## Matching a target effective electron mass among crystals that contain tin

Among 12 crystals that contain tin, we look for one with an effective electron mass of 0.48 mₑ, within 0.02 mₑ, calculating each candidate separately with PBE in CP2K 2026.2. Before these calculations, all structures were relaxed with r2SCAN.

For each candidate, the minimum direct gap is already available from earlier calculations.

```
candidate	structure	minimum direct gap (eV)
K2SnCl6	Fm-3m	2.38
Ge4SnTe4Se	Cm	0.53
MgSc2SnO6	Imm2	1.64
Ba4Sn5PbO15	P4/mmm	1.18
SiGeSn2O8	Pmmm	1.21
SiGeSnO6	Cc	2.81
Mg2GeSnO6	Cc	2.41
SnO2	Pccn	0.53
HfSi2SnO8	P2	3.51
Si3SnO8	Fmm2	3.59
Si2GeSnO8	P3	3.65
SiGeSn2O8	Imm2	1.75
```

Earlier results for crystals that contain tin show that those with a larger minimum direct gap mostly have a larger effective electron mass. This guides the choice of candidates.

The first candidate is Ba4Sn5PbO15, and its effective electron mass comes out as 0.17 mₑ. To bring the value up, the search moves to a larger minimum direct gap. With 2.81 eV, SiGeSnO6 is chosen, and it gives 0.39 mₑ. Next comes HfSi2SnO8, whose minimum direct gap of 3.51 eV is closest to the linear estimate of 3.48 eV. Its result is 0.48 mₑ. The result is close enough to 0.48 mₑ, so this crystal is the one the search was looking for.